To find which of 8 films with (110) faces reaches an electron affinity of 3.89 eV within 0.09 eV, candidates are calculated in turn with HSE06+D3(BJ) in VASP 6.6.1. The calculations start from structures that had previously been relaxed with PBE.

For each candidate, the band gap has been computed before. The following table lists these values.

```
candidate       crystal structure                     film  band gap (eV)
InAs(110)             zinc blende                    8.7 Å          1.399
Al5Sb2As3(110)                  –  10 Å, Sb at the surface          0.888
CsCl(110)               rock salt                   22.5 Å          5.339
AlAs(110)             zinc blende                   12.2 Å          1.718
InSb(110)             zinc blende                   11.7 Å          1.078
LuN(110)                rock salt                   10.1 Å          1.559
CuCl(110)             zinc blende                    9.6 Å          2.701
HgSe(110)             zinc blende                   11.1 Å          0.950
```

The search is guided by a trend seen in earlier results for films with (110) faces, where a larger band gap mostly comes with a smaller electron affinity.

Starting with Al5Sb2As3(110), we obtain 4.31 eV. To bring the value down toward the target, we move to a larger band gap with InAs(110), whose band gap is 1.399 eV. Its result is 3.89 eV. This crystal is therefore the one that was looked for, and the search ends here.